What pressure gives InCuO2 (R-3m) the minimum direct gap we are after

You wanted to know what pressure brings the minimum direct gap of InCuO2 (R-3m) to 2.73 eV, give or take 0.01 eV. I ran HSEsol calculations in VASP to find out. Bear in mind that the structures were relaxed with a different method, PBEsol, before these runs. Bear in mind that the only settings available for runs are 0, 1.5, 3 and 6 GPa.

Starting at 0 GPa, I obtained 2.62 eV. The first run used a setting at one end of the range, and its result was too low. That leaves only the settings on one side, so I tried 1.5 GPa next, which gave 2.68 eV.

Fitting a straight line to the last two runs points to about 2.7 GPa. The run at 3 GPa, as close to that as the settings allow, gave 2.73 eV. That falls within the tolerance, so no further runs were needed.